Our task is to find, among 11 crystals that contain niobium, a crystal with a Young's modulus of 312 GPa, within 10 GPa. Each candidate gets its own PET-OMat-S calculation in UPET.

The table below collects the mean nearest-neighbour distance of each candidate, as earlier calculations give it.

<table>
<tr><th>candidate</th><th>mean nearest-neighbour distance (Å)</th></tr>
<tr><td>NbMnFe4 (P-6m2)</td><td>2.466</td></tr>
<tr><td>Ti2NbSiC2 (P-6m2)</td><td>2.241</td></tr>
<tr><td>Sc2Nb2AgAu (P1)</td><td>2.879</td></tr>
<tr><td>Ta2NbVN4 (Pmm2)</td><td>2.188</td></tr>
<tr><td>Nb2Al3Pt (P6_3/mmc)</td><td>2.633</td></tr>
<tr><td>Ta2Nb3Mo (P-3m1)</td><td>2.825</td></tr>
<tr><td>TaNbCN (Pma2)</td><td>2.223</td></tr>
<tr><td>ZrNb2IrSi4 (Pm)</td><td>2.520</td></tr>
<tr><td>TaNbRe2 (C2/m)</td><td>2.760</td></tr>
<tr><td>TiNbCo6 (P4/mmm)</td><td>2.535</td></tr>
<tr><td>TiTaNbN3 (P-62m)</td><td>2.097</td></tr>
</table>

For crystals that contain niobium, earlier results tell us something useful: when the mean nearest-neighbour distance is larger, the Young's modulus is mostly lower. So we let the mean nearest-neighbour distance steer the search.

First up is TaNbRe2. It comes out at 293 GPa. Since we're below the target, we try Nb2Al3Pt, with its smaller mean nearest-neighbour distance of 2.633 Å. It gives 244 GPa. That goes against the rule of thumb: Nb2Al3Pt takes us away from the target. Clearly mean nearest-neighbour distance isn't the whole story, so we continue. Since we're below the target, we try TiNbCo6, with its smaller mean nearest-neighbour distance of 2.535 Å. It gives 263 GPa. Fitting a straight line to the last two results, we land at a mean nearest-neighbour distance of roughly 2.282 Å. Among those left, Ti2NbSiC2 is closest with 2.241 Å, and it gives 314 GPa. Here we find it: this is the crystal we are after.